Which of 10 crystals that contain cadmium has a minimum direct gap of 1.5 eV, within 0.1 eV? The minimum direct gap is calculated with PBEsol in Quantum ESPRESSO 7.5, one candidate at a time. All calculations start from structures that had been relaxed with PBE. The mean atomic mass of each candidate is already known and is listed below.

| candidate | mean atomic mass (u) |
|---|---|
| Mg3CdSe4 (P-43m) | 63 |
| Ga2CdO4 (spinel) | 45 |
| Cd7Te4Se2S (Cm) | 106 |
| CdSnF4 (R-3m) | 51 |
| Cd5TeSeS3 (Imm2) | 86 |
| MgCdTeS (R3m) | 74 |
| Cd6Se5S (P3m1) | 92 |
| Zn4CdS5 (I-4m2) | 53 |
| MgCdSeS (P3m1) | 62 |
| Li2CdSiO4 (C222_1) | 27 |

Among crystals that contain cadmium, a higher mean atomic mass mostly goes with a smaller minimum direct gap, as earlier results show. The search uses this to pick candidates. Starting with MgCdSeS, the minimum direct gap comes out as 1.2 eV. The value falls short of the target. A crystal with a lower mean atomic mass is next, Zn4CdS5 with 53 u, and it gives 1.5 eV. This crystal is the one sought, and the search ends.